**Net spin moment per atom of CoNi (Pmmn) as a function of thickness of a film with (001) faces**

The goal is the thickness of a film with (001) faces at which CoNi (Pmmn) has a net spin moment per atom of 1.27 μB, to within 0.01 μB. Runs use PBEsol in Quantum ESPRESSO. Runs are only possible at the settings 4.3, 8.5, 12.8 and 17.1 Å.

The search begins at 4.3 Å, with a result of 1.33 μB. 12.8 Å is tried next and gives 1.25 μB. It was the only direction left, because the first run used an extreme setting and its value was too high. With the target between 4.3 Å and 12.8 Å, 8.5 Å is the next setting. The result is 1.27 μB. With this result inside the tolerance, the search is complete.